Our task is to find, among 16 crystals that contain iridium, a crystal whose maximum atomic spin moment is 4.8 μB, within 0.1 μB. We use r2SCAN in VASP and calculate one candidate after another. From earlier calculations we already know the mean nearest-neighbour distance of each candidate. Here they are:

```
candidate           mean nearest-neighbour distance (Å)
Co5IrWMo (Amm2)                                    2.51
Co6NiIr (P-6m2)                                    2.47
IrWO5 (Amm2)                                       1.89
CoNiCuIr (P3m1)                                    2.49
HfFeIr6 (Fm-3m)                                    2.75
MnIr (P4/mmm)                                      2.66
FeNi2Ir3Si3 (P3m1)                                 2.33
Dy2NiIr (Heusler)                                  2.93
AuIr (CsCl type)                                   2.75
Ni4Ir5 (I4/mmm)                                    2.60
VIrO4 (Cmmm)                                       1.93
K2IrF6 (P-3m1)                                     2.14
Ga4Co3Ir (Im-3m)                                   2.52
Ir3WO8 (Immm)                                      1.96
Fe2Ni4Ir3 (Imm2)                                   2.52
Fe4Ni4Ir (I4/mmm)                                  2.49
```

We can use a trend seen in earlier results for crystals that contain iridium. Those with a larger mean nearest-neighbour distance mostly have a larger maximum atomic spin moment, which tells us where to look.

We start with Co5IrWMo. Its maximum atomic spin moment comes out as 1.1 μB. To bring the value up, we go to a crystal with a larger mean nearest-neighbour distance: Dy2NiIr, at 2.93 Å. This gives 4.8 μB. This is the one we were after, with the target of 4.8 μB met, and the search ends after two runs.